Finding the share of Sn replaced by Ge that gives Sn2SeS3 (C2) the wanted lattice parameter c

My target is a lattice parameter c of 6.22 Å for Sn2SeS3 (C2), with a tolerance of 0.02 Å. I vary the share of Sn replaced by Ge and calculate each setting with PBEsol in VASP. For this question I am limited to the settings 0, 25, 50, 75 and 100 %, and I cannot place runs between them.

At 100 % I get 6.02 Å.

First run: extreme setting, value too low. Remaining settings lie on one side. Run at 50 % gives 6.22 Å. This is within the tolerance, so I stopped the search after two runs.